At which pressure does the mean nearest-neighbour distance of YGa2InN4 (Pmmm) reach 2.243 Å, within 0.004 Å? Calculations with PBEsol in VASP 6.6.1 can answer this. Runs were possible at a fixed set of settings only. These were 0, 5, 10 and 15 GPa.

The first run is at 0 GPa. It gives 2.253 Å. The current value is too high. Here the physics helps, since pressure usually brings the atoms closer together. The next setting is therefore 5 GPa. It gives 2.235 Å. Between 0 GPa and 5 GPa there are no other settings to try. Their results fall on either side of 2.243 Å, but neither is close enough. The nearer one is 5 GPa, which gives 2.235 Å. A straight line between the two results crosses the target at about 2.8 GPa.